Using the unnamed code with PBE, I looked for the strain along [010] under uniaxial stress at which the band gap of BaSrHfSnO6 (Pmmm) came to 3.135 eV, allowing a deviation of 0.010 eV. I was limited to runs at -1.6, -0.8, 0, +0.8 and +1.6 %, so no intermediate settings were tried.

I started at 0 %, which gave 3.197 eV. This was too high. With only one result I could not tell which way to move, so the second run was at −0.8 %, giving 3.245 eV. The last two runs, joined by a straight line, pointed to about +1.03 %. The closest setting I could use was +0.8 %, and it gave 3.138 eV. Since that was close enough to 3.135 eV, no further runs were needed.